Searching crystals of space group C2/m for a wanted effective hole mass

The target was an effective hole mass of 0.492 mₑ, within 0.050 mₑ. The candidates were 9 crystals of space group C2/m. I calculated one at a time, with PBE in GPAW. Earlier calculations give the band gap for each candidate:

```
candidate   band gap (eV)
MnCdS2              0.594
Y6TaNbO14           3.019
Cs4LiAgBi2          0.656
GePbI4              1.125
NaCrSe2             0.721
Na2In2S3            1.361
TiSiSn2O8           1.692
Al4GeO8             3.712
K4AgAuBi2           0.840
```

I chose by band gap. In earlier results for crystals of space group C2/m, crystals with a larger band gap mostly have a larger effective hole mass.

First up was K4AgAuBi2. The result was 1.152 mₑ. Too high. Next was MnCdS2, with a smaller band gap of 0.594 eV. The result was 0.502 mₑ. This one fits, so I stopped here.